We want to find the biaxial strain in the (001) plane at which Pb8Se5S3 (Pm) has a minimum direct gap of 0.946 eV, give or take 0.010 eV. To do so, we run calculations with HSE06 in VASP. The crystal structures used here had been relaxed beforehand with a different method, rev-vdW-DF2. It helps to keep in mind that the calculations cover just -1.6, -0.8, 0, +0.8 and +1.6 %, and nothing beyond these settings.

The search opens at 0 %, with a result of 0.801 eV. That is too low, and a single run does not show which way to move, so a second run is made at -0.8 %. It gives 0.733 eV. Following a straight line through the latest two runs leads to roughly +1.71 %. At +1.6 %, the closest setting, the value is 0.946 eV. This result is within the tolerance, which brings the search to an end.